**Selecting from crystals that contain sodium on the basis of band gap**

Using CP2K at the PBEsol level, we calculate the band gap of 12 crystals that contain sodium one at a time until a value of 2.25 eV, within 0.20 eV, is found. For each candidate, the mean nearest-neighbour distance is already available from earlier calculations and is reported below.

```
candidate              mean nearest-neighbour distance (Å)
Na2O (antifluorite)                                  2.397
Na2PtH6 (Fm-3m)                                      1.845
NaCrO2 (R-3m)                                        2.095
NaLaHf2O6 (Fm-3m)                                    2.195
NaLuS2 (R-3m)                                        2.721
NaTiS2 (R-3m)                                        2.550
NaTi2BiO6 (P4mm)                                     1.964
NaReO4 (I4_1/amd)                                    1.833
Na6SiTe (Pmmm)                                       2.917
NaZnAs (half-Heusler)                                2.720
NaLaHf2O6 (P4/mmm)                                   2.181
RbNaF2 (R-3m)                                        2.510
```

The choice of candidates is guided by the observation, from earlier results for crystals that contain sodium, that a larger mean nearest-neighbour distance tends to coincide with a smaller band gap.

1. For the first candidate, RbNaF2, the calculated band gap is 5.60 eV.
2. With the value too high, a larger mean nearest-neighbour distance is sought, and Na6SiTe (2.917 Å) is selected. It returns 0.00 eV.
3. From a linear estimate through the last two points, the target should lie at a mean nearest-neighbour distance of approximately 2.753 Å. We therefore calculate NaLuS2 (2.721 Å), the nearest remaining candidate, obtaining 2.16 eV.

With 2.16 eV, NaLuS2 satisfies the target of 2.25 eV after three runs.